### Adjusting biaxial strain in the (111) plane to reach a target mean nearest-neighbour distance in Ca2Ta2O7 (Fd-3m)

Target for this search: a mean nearest-neighbour distance of 2.0764 Å for Ca2Ta2O7 (Fd-3m), within 0.0007 Å, set by choosing the biaxial strain in the (111) plane. The runs are done with CHGNet 0.3.0 in the chgnet package. For now, the runs are limited to the settings -0.75, 0, +0.75 and +1.5 %.

The first run, at 0 %, gives 2.0704 Å. Our value at this stage is too low, and stretching a crystal usually moves its atoms apart. The next setting is therefore +1.5 %, with a result of 2.0768 Å. The search is complete after two runs, since the value meets the tolerance.